The aim is to determine the pressure for which YB2 (P6/mmm) attains a density of 5.23 g/cm³, within a tolerance of 0.02 g/cm³. The calculations are carried out in CP2K with PBE. Calculations are available only at the following settings: 0, 3, 6 and 12 GPa.

At 0 GPa, the initial calculation yields 5.04 g/cm³.

So far the result is too low. It is known that pressure raises the density. The search therefore moves to 3 GPa, which yields 5.14 g/cm³.

From the last two runs, a linear estimate puts the target at about 5.7 GPa. Of the settings available, 6 GPa lies closest, and there the result is 5.22 g/cm³.

The deviation from the target is within the tolerance, and the search stops here.